Searching crystals of four elements for a target effective electron mass

Among 11 crystals of four elements, one is sought whose effective electron mass is 0.26 mₑ within 0.01 mₑ. Calculations with LDA in SIESTA 5.4.2 are run on one candidate after another. Relaxation of the structures was done separately, with PBE.

Here is the minimum direct gap of each candidate, from earlier calculations.

| candidate | minimum direct gap (eV) |
|---|---|
| Li2Zn2AsP (R3m) | 0.9 |
| MgCd3HgTe5 (Imm2) | 0.4 |
| Na2In2GeS6 (Cc) | 2.1 |
| Cs2Cd2Br3Cl3 (P-6m2) | 2.9 |
| Sr2ZrPbO6 (P4/mmm) | 0.8 |
| YAlIn2N4 (Cm) | 0.9 |
| Ba7CaHf8O24 (Pm-3m) | 3.4 |
| AlGa3InP5 (R3m) | 1.0 |
| Zn2CdSnO4 (C2/m) | 1.2 |
| ZnSi2SnO7 (C2) | 2.9 |
| Sc2AlIn3N6 (Cm) | 1.3 |

We can use a trend seen before in crystals of four elements: a larger minimum direct gap mostly comes with a larger effective electron mass. It points to the next candidate.

For Sr2ZrPbO6, the first candidate, the calculation gives 0.19 mₑ. The result is too low. We move to Sc2AlIn3N6, whose minimum direct gap is larger at 1.3 eV, and get 0.16 mₑ. This time the minimum direct gap misled, and the result for Sc2AlIn3N6 moved away from the target. The search goes on. Since the result is too low, we turn to Na2In2GeS6, which has a larger minimum direct gap (2.1 eV). It gives 0.27 mₑ. That fits the target of 0.26 mₑ. The crystal is found after three runs.